## Searching crystals that contain silicon for a target minimum direct gap

This search looks for a minimum direct gap of 2.785 eV, within 0.100 eV, among 12 crystals that contain silicon, calculating one candidate at a time with PBE in SIESTA. The geometries used here were relaxed with PBEsol in an earlier step. The table lists the known mean atomic mass of each candidate.

```
candidate              mean atomic mass (u)
SiGeSn2O8 (Pm)                         38.8
La2ZnSiO6 (P4/mmm)                     46.7
Sr3TaGa3Si2O14 (P321)                  40.6
SiGe (wurtzite)                        50.4
Hf2SiGeO8 (Cmmm)                       48.8
SnSiO4 (C2/m)                          35.1
SiGeO4 (I4_1md)                        27.5
Si2SnO6 (C2)                           30.1
HfSi3C4 (P-4m2)                        38.8
HfSi2N4 (Pm)                           41.5
Si3GeO8 (P321)                         23.7
Si3Pb3N8 (P-6)                         58.4
```

Among crystals that contain silicon, earlier results link a higher mean atomic mass to a smaller minimum direct gap in most cases. The search uses this.

For Si3GeO8, the first candidate, the minimum direct gap comes out as 4.610 eV.

This is too high, so the next candidate has a higher mean atomic mass: SnSiO4, at 35.1 u. It gives 2.712 eV.

With this result, the crystal sought is found after two runs.